## Selecting a crystal by volume per atom from crystals that contain nitrogen

Which of 13 crystals that contain nitrogen has a volume per atom of 14.6 Å³, within 0.4 Å³? The volume per atom is calculated with PBE+D3(BJ) in VASP, one candidate at a time.

For each candidate, the mean atomic mass is already available:

| candidate | structure | mean atomic mass (u) |
|---|---|---|
| ZrTiBr2N2 | Pmm2 | 54.49 |
| CaMg2N2 | P-3m1 | 23.34 |
| Al2B4AsN5 | Amm2 | 20.18 |
| ZrIN | R-3m | 77.38 |
| MgZnBrN | R3m | 45.90 |
| InBSbN | R3m | 65.35 |
| HfPbN2 | P3m1 | 103.43 |
| AlIn2N3 | P-6m2 | 49.77 |
| AlB6PN6 | Fmm2 | 14.78 |
| MoN | zinc blende | 54.98 |
| SiGeN2F2 | Cmmm | 27.79 |
| ZnHgNCl | P3m1 | 78.86 |
| AlB7P2N6 | Cm | 15.54 |

Earlier results for crystals that contain nitrogen show that those with a higher mean atomic mass mostly have a larger volume per atom. This guides the choice among the candidates.

The search starts with ZrTiBr2N2, which gives 19.8 Å³. The result is too high. A crystal with a lower mean atomic mass follows, Al2B4AsN5 at 20.18 u, and gives 12.8 Å³. A straight line through the last two results puts the target at a mean atomic mass of about 29.00 u. Of the crystals left, SiGeN2F2 comes nearest (27.79 u) and gives 10.2 Å³. The rule of thumb fails for SiGeN2F2, whose result moved away from the target. The mean atomic mass does not settle the matter alone. To raise the result, a crystal with a higher mean atomic mass is taken: AlIn2N3 (49.77 u). Its result is 18.1 Å³. By a linear estimate, the target lies at a mean atomic mass of about 40.03 u. The next candidate is MgZnBrN, nearest at 45.90 u, with a result of 14.8 Å³. The result lies within the tolerance, so this crystal is the one sought. The search took five runs.